The question is at which biaxial strain in the (010) plane the volume per atom of SiGe3O8 (P2/m) reaches 9.03 Å³, within 0.02 Å³, and PET-OMAD-S calculations in UPET are used to find it. The choice is restricted to 0, +0.8, +1.6 and +2.4 %, since those are the only settings at which runs can be made.

At +1.6 %, the first result is 9.23 Å³. At this point the result is too high. We know that stretching a crystal usually gives it more volume, so the search moves to 0 %, and that run gives 9.02 Å³. This is close enough to the target of 9.03 Å³, and the search ends after two runs.